## The electron affinity of films with (11-20) faces: selection of a crystal with the wanted value

Among 16 films with (11-20) faces, one with an electron affinity of 4.205 eV within 0.100 eV is searched for. Each candidate is calculated in turn with PBEsol using CP2K 2026.2. Structures relaxed beforehand with PBE were used.

The table below lists the band gap of every candidate, as obtained in earlier calculations.

```
candidate	crystal structure	film	band gap (eV)
ZnGeN2(11-20)	P3m1	4.8 Å	0.4
AlIn4P5(11-20)	R3m	4.1 Å	1.9
YAlO3(11-20)	R-3c	5.3 Å	3.9
Al2TeC(11-20)	R3m	5.5 Å	0.2
Ge3Sn(11-20)	R3m	8.5 Å, H-capped	0.6
MgSiO3(11-20)	R3c	4.9 Å	3.1
PbAs2O6(11-20)	P-31m	5.0 Å	3.2
MgPbSeS(11-20)	R3m	4.0 Å	2.3
LiCuHBr(11-20)	R3m	7.5 Å	2.3
MgZnSe2(11-20)	P3m1	6.2 Å	2.4
Si2Ge3Sn(11-20)	P3m1	8.2 Å, H-capped	1.1
In3SbAsN(11-20)	P3m1	6.3 Å	0.3
LiBiO3(11-20)	R-3c	5.5 Å	0.4
AlN(11-20)	wurtzite	7.8 Å	2.6
AlAgO2(11-20)	R-3m	5.8 Å	1.4
Ga3AlN4(11-20)	P3m1	6.4 Å	1.9
```

For films with (11-20) faces, earlier calculations indicate that the electron affinity is mostly smaller where the band gap is larger. Candidates are selected with this in mind.

1. For Si2Ge3Sn(11-20), the first candidate, the electron affinity comes out as 3.182 eV.
2. This is too low, so a crystal with a smaller band gap is taken next: Al2TeC(11-20), with 0.2 eV. It gives 4.210 eV.

The search among the crystals ends here, since this one fulfils the condition.